## The uniaxial stress of La3Al2FeO9 (Cmmm) as a function of strain along [010] under uniaxial stress

At which strain along [010] under uniaxial stress does the uniaxial stress of La3Al2FeO9 (Cmmm) come to 4.399 GPa, within 0.500 GPa? We answer this with calculations using PET-OMat-S in UPET. Calculations were possible only at -1.6, -0.8, +0.8 and +1.6 %.

The first run, at +0.8 %, gives 2.176 GPa. The value so far is too low. Since more stretching needs more tensile stress, the next setting should lie on the side that corrects this, so we try +1.6 %, which gives 4.273 GPa. That is close enough to the target of 4.399 GPa, and the search stops after two runs.